For NaZnF3 (Pnma), the question is what biaxial strain in the (001) plane gives a minimum direct gap of 3.817 eV, within 0.008 eV. Runs at different settings were calculated in VASP with PBE. A separate method, r2SCAN, was used to relax the crystal structures before these calculations were made. No settings other than -3, -1.5, 0, +1.5 and +3 % can be used in the calculations.

The value at 0 %, the first setting tried, is 3.869 eV. This is too high, and one run alone does not show which way to go, so a second run is made at −3 %. It gives 3.937 eV. The change went the wrong way. A run at +3 %, on the other side, gives 3.768 eV. From the last two runs, a straight line would reach the target near +1.3 %. Since the nearest available setting is +1.5 %, the next run uses it and gives 3.820 eV. With this value inside the tolerance, the search is finished.